### Screening of crystals that contain silicon for a specified minimum direct gap

We require a crystal, from 14 crystals that contain silicon, whose minimum direct gap is 5.58 eV (tolerance 0.20 eV). Each candidate is calculated in turn with GPAW at the HSE06@PBE level. All structures were first relaxed at the PBE level. The mean atomic mass of each candidate is already known and is listed below.

```
candidate       structure  mean atomic mass (u)
SiO2                   C2                  20.0
ZnSiN2                R3m                  30.4
ZrHf2SiO8              Cm                  50.4
SiGe2SnS5              Cm                  50.3
Si2GeN4               R3m                  26.4
Si2GeSnO8              P3                  31.3
MgSi2SnO7              C2                  28.3
Si2SnPbO8            Pmmm                  42.5
SiGe2SnO8              P2                  35.0
SiGe                 Pmma                  50.4
Li2Al2SiGe3O12         P1                  25.3
Si9Pb                 I-4                  46.0
K2Sr2Si2O7            P-3                  32.4
CdSiAs2             I-42d                  72.6
```

For crystals that contain silicon, previous results indicate that the minimum direct gap is mostly smaller where the mean atomic mass is higher. The choice of the next candidate follows this trend.

The first candidate is MgSi2SnO7, with a minimum direct gap of 5.13 eV.

This is below the target, so a crystal with a lower mean atomic mass was chosen next: Li2Al2SiGe3O12, whose mean atomic mass is 25.3 u. It gives 5.58 eV.

The result lies within tolerance of the target of 5.58 eV, so the search closes with this crystal.